The target is a band gap of 4.574 eV for Sr2ZrSnO6 (I4/m), with a tolerance of 0.010 eV. We vary the biaxial strain in the (001) plane and calculate each setting with rSCAN in VASP. We took the structures as relaxed with r2SCAN and did not relax them again. We can run the calculation at 0, +0.75, +1.5 and +2.25 %, and at no other setting.

At +0.75 %, the first calculation gives 4.654 eV. Too high so far. We need a second point to see the trend, and a run at +1.5 % gives 4.580 eV. That is close enough to the target of 4.574 eV, and the search stops after two runs.